Search over share of As replaced by N for a chosen volume per atom in Al2Ga3InAs6 (P31m)

The volume per atom of Al2Ga3InAs6 (P31m) is to be brought to 14.436 Å³, within 0.600 Å³, by adjusting the share of As replaced by N. Each setting is calculated with PET-MAD-S 1.6 using UPET 0.3.1. Calculations are available only at the following settings: 0, 33.3, 66.7, 83.3 and 100 %.

The search begins at 0 %, which gives 23.747 Å³.

The first run was made at a setting at one end of the range, and its value was too high, so only settings on one side remain. The next run therefore uses 66.7 %, which gives 14.774 Å³. As this falls within the tolerance, the search is complete.